The change in volume per atom of 11 point defects in crystals that contain tantalum is calculated one by one with rVV10 in the unnamed plane-wave code until one comes to −0.28 % within 0.07 %.

Earlier calculations provide the distance to the site's neighbours for all candidates, as shown here.

| candidate | crystal structure | defect | mean distance to neighbours (Å) |
|---|---|---|---|
| TaMoTeSe3 | P3m1 | Nb-doped, cell of 24 atoms | 2.71 |
| TaSe2 | P6_3/mmc | 6.25% V | 2.59 |
| TaW3Te4Se4 | P3m1 | Br-doped, cell of 36 atoms | 2.68 |
| TaPt3Se4S4 | P3m1 | I-doped, cell of 36 atoms | 3.05 |
| Hf2TaSnS8 | P3m1 | Sb-doped, cell of 48 atoms | 2.63 |
| TaMnTe2Se2 | P-6m2 | Ni-doped, cell of 24 atoms | 2.65 |
| TaWMoS6 | P3m1 | N-doped, cell of 36 atoms | 2.04 |
| TaMo4Se10 | P1 | V-doped, cell of 30 atoms | 2.53 |
| Hf4TaTe4S6 | P-3m1 | Cl-doped, cell of 60 atoms | 2.68 |
| Ta2MoTe2Se4 | P3m1 | Cl-doped, cell of 36 atoms | 2.51 |
| Ta2W2TeS7 | P3m1 | Nb-doped, cell of 48 atoms | 2.63 |

In earlier results for point defects in crystals that contain tantalum, those whose distance to the site's neighbours is larger mostly have a larger change in volume per atom. The selection follows this rule, restricted to point defects in crystals that contain tantalum. Nb-doped Ta2W2TeS7 comes first and gives 0.51 %. This is too high, so a crystal with a smaller distance to the site's neighbours is next: Cl-doped Ta2MoTe2Se4, with 2.51 Å. It gives −1.94 %. The last two results, joined by a straight line, point to a distance to the site's neighbours of about 2.59 Å. Of the remaining crystals, TaSe2 with 6.25% V (2.59 Å) is nearest, with −0.26 %. With this result the crystal meets the target of −0.28 %, after three runs in all.